We looked for a crystal with a shear modulus of 50.9 GPa, within 3.0 GPa, among 9 crystals that contain oxygen. Each candidate was calculated in turn with MACE-MPA-0 in MACE.

The table below lists the formation energy of the candidates, taken from earlier calculations.

```
candidate          formation energy (eV/atom)
KSrNb2O6 (P4/mmm)                     -2.7938
GaCuSO (P3m1)                         -0.8008
Y2CuO4 (I4/mmm)                       -2.8119
Na3SbO4 (P-43n)                       -1.6886
TaNbAl2O8 (P2)                        -2.9959
YNbO4 (P2_1/c)                        -3.1737
Ca3SnO (Pm-3m)                        -1.6908
AlInO3 (R-3c)                         -2.3523
ScCuSeO (Pmm2)                        -1.6216
```

Earlier results for crystals that contain oxygen had shown that those with a higher formation energy mostly had a lower shear modulus, and this guided the choice.

A first calculation, for YNbO4, gave a shear modulus of 77.1 GPa. As the value was above the target, AlInO3 was calculated next, having a higher formation energy, -2.3523 eV/atom. It gave 49.8 GPa. It was thus the crystal that had been looked for, with a result matching the target of 50.9 GPa.